The task was to set the share of Pd replaced by Pt so that Li2Pd3SN8 (R-3m) had a volume per atom of 10.89 Å³, within 0.02 Å³. Calculations with PBE in the unnamed code answered it. We could run the calculations at 0, 33.3, 66.7 and 100 % and at no other settings.

The search began at 0 %, which gave 10.86 Å³. The first run sat at the edge of the available settings, and its value came out too low. That left one side to search. 66.7 % came next and gave 11.02 Å³.

The runs at 0 % and 66.7 % bracketed the target. The next run was at 33.3 %, in between. It gave 10.94 Å³. We stopped here. The neighbours 0 % and 33.3 % gave results on either side of the target of 10.89 Å³, but both fell outside the tolerance. The closer was 0 %, at 10.86 Å³. Interpolating linearly between them gave roughly 12 %.